### A crystal with a chosen band gap among crystals of space group P3m1 that contain sulfur

Which of 15 crystals of space group P3m1 that contain sulfur has a band gap of 0.44 eV, within 0.06 eV? We calculate the band gap for one candidate at a time, using PBE in SIESTA.

We already have the formation energy for each candidate from earlier calculations. Here they are.

```
candidate	formation energy (eV/atom)
CoPd3Te2S2	-0.15
Mg2TeS	-1.10
Mg5Cd3S8	-1.21
Zn3Cd3Se2S4	-0.72
ZnHgSeS	-0.57
Cd3Hg3Se2S4	-0.54
Mg6TeSeS4	-1.33
Hg4Te2SeS	-0.26
Zn3CdSe2S2	-0.73
Cd3HgSeS3	-0.58
Zn4TeSeS2	-0.66
ZnCdHg4Te4S2	-0.28
Mg2Cd2SeS3	-1.03
Mg2Cd2HgS5	-0.98
MnHgSeS	-0.45
```

The choice was guided by earlier results for crystals of space group P3m1 that contain sulfur. In that group, those with a higher formation energy mostly have a smaller band gap.

1. The search begins with Mg2Cd2SeS3. Its band gap is 1.28 eV.
2. This is too high. So we pick a crystal with a higher formation energy: Cd3HgSeS3, with −0.58 eV/atom. It gives 0.24 eV.
3. Fitting a straight line to the last two results, we expect the target at a formation energy of about −0.67 eV/atom. The best match left is Zn4TeSeS2, with −0.66 eV/atom. This gives 0.41 eV.

This is within the tolerance. So this crystal is the one, found after three runs.